We sought the crystal among 13 crystals of two elements whose minimum direct gap is 4.68 eV, within 0.20 eV. The minimum direct gap was calculated for one candidate at a time with r2SCAN in Quantum ESPRESSO 7.5. Structural relaxation was carried out earlier with a separate method, PBEsol. For all candidates, the mean atomic mass is known in advance, as listed below.

```
candidate  structure  mean atomic mass (u)
BeF2          P3_121                 15.67
Ta2O5           Pbam                 63.13
PtS         P4_2/mmc                113.57
NaBr       CsCl type                 51.45
Sc2O3          P-3m1                 27.58
TiS2           I-42d                 37.33
SiO2          P3_121                 20.03
CdS2            Pa-3                 58.84
CdS        NiAs type                 72.23
TiO2            Pnma                 26.62
ZnS              R3m                 48.72
AgBr       rock salt                 93.89
CsAu       CsCl type                164.94
```

The search is guided by a trend seen in earlier results for crystals of two elements. In these, a higher mean atomic mass is mostly accompanied by a smaller minimum direct gap.

1. For the first candidate, BeF2, the minimum direct gap came out as 9.44 eV.
2. With the result above the target, we turned to AgBr, whose mean atomic mass of 93.89 u is higher. It yielded 3.26 eV.
3. A straight line through the last two results puts the target at a mean atomic mass of about 75.92 u. Of the remaining candidates, CdS comes nearest, at 72.23 u, and it gave 1.16 eV.
4. The value for CdS moved away from the target, which the rule of thumb did not predict. Other factors besides the mean atomic mass are involved. Since the value was below the target, we chose a crystal with a lower mean atomic mass. The choice was SiO2, at 20.03 u, which gave 6.58 eV.
5. The last two results define a straight line that reaches the target at a mean atomic mass of about 38.33 u. The nearest remaining candidate, TiS2 with 37.33 u, gave 2.04 eV.
6. Drawing a straight line through the last two results gives a mean atomic mass of about 27.27 u for the target. We chose Sc2O3, at 27.58 u, and obtained 4.58 eV.

It is therefore the crystal that was looked for. The search required six runs.